Searching over the strain along [11-20] under uniaxial stress for a chosen uniaxial stress of AuSn (NiAs type)

Which strain along [11-20] under uniaxial stress brings the uniaxial stress of AuSn (NiAs type) to 0.95 GPa, give or take 0.10 GPa? The calculations below, done with PET-MAD-S 1.6 in UPET, settle it. Settings other than -2, -1, +1 and +2 % could not be run, so only those values are covered.

The first run, at -2 %, gives -1.04 GPa.

Given that more stretching needs more tensile stress and that the result is too low, -1 % is next. That run returned -0.59 GPa.

The last two results, joined by a straight line, hit the target at roughly +2.4 %. So next is +2 %, giving 0.98 GPa.

Close enough: the result is within tolerance, and three runs were needed in total.